Calculations with tblite 0.8.0 at the GFN1-xTB level are employed to determine the biaxial strain in the (0001) plane at which the volume per atom of BN (wurtzite) equals 6.07 Å³ within 0.01 Å³. In practice this question can only be addressed at -0.75, 0, +0.75 and +1.5 %, since these are the only settings at which runs are possible.

The first run, at 0 %, gives 5.91 Å³. The result so far was too low, and since stretching a crystal usually gives it more volume, the next run used +0.75 %, which gave 5.99 Å³. Drawing a straight line through the last two points suggests roughly +1.50 %, so the run is made at the nearest setting, +1.5 %, which yields 6.07 Å³. This lies within the tolerance, and the search ended there.